### Which of the crystals of three elements comes closest to the target minimum direct gap

Using PBEsol in GPAW 26.7.0, we searched among 11 crystals of three elements for one whose minimum direct gap is 4.2 eV, allowing a deviation of 0.1 eV, and calculated the candidates one by one. We took the crystal structures as relaxed earlier with r2SCAN.

The table below gives the mean atomic mass of each candidate, which was known before the search began.

| candidate | structure | mean atomic mass (u) |
|---|---|---|
| Ti3GeO8 | Pmmm | 28.7 |
| LiScS2 | P3m1 | 29.0 |
| CsPbI3 | cubic perovskite | 144.2 |
| YScO3 | P3m1 | 36.4 |
| K5NaSe3 | P-62m | 50.6 |
| K2Sn2Se5 | C2/c | 78.9 |
| TiSi3O8 | Fmm2 | 21.7 |
| BeGeAs2 | I-42d | 57.9 |
| YPtSb | half-Heusler | 135.2 |
| LiGaTe2 | I-42d | 83.0 |
| InAgI2 | I4/mcm | 119.1 |

Since earlier work on crystals of three elements found that a higher mean atomic mass usually accompanies a smaller minimum direct gap, the candidates were chosen with this in mind.

We began with BeGeAs2 and obtained a minimum direct gap of 1.0 eV.

Since the value lay below the target, the next candidate was Ti3GeO8, which has a lower mean atomic mass of 28.7 u, and its calculation returned 1.3 eV.

The result was too low. We therefore chose a candidate with a lower mean atomic mass, TiSi3O8 with 21.7 u, and obtained 4.2 eV.

This is the crystal that was sought, so the search ended here after three runs.